Calculations with PBEsol, run in Quantum ESPRESSO 7.5, are used to find the strain along [100] under uniaxial stress that gives FeCo2Sn3 (Cmmm) a maximum atomic spin moment of 1.506 μB within 0.005 μB. Runs may be made at -1, -0.5, 0, +0.5 and +1 %. No other settings are possible.

Starting at -1 %, the result is 1.456 μB. The first value, obtained at the extreme setting, falls short of the target. Only one side is left open, and the next run, with 0 %, gives 1.506 μB. This agrees with the target of 1.506 μB within the tolerance. The search stops.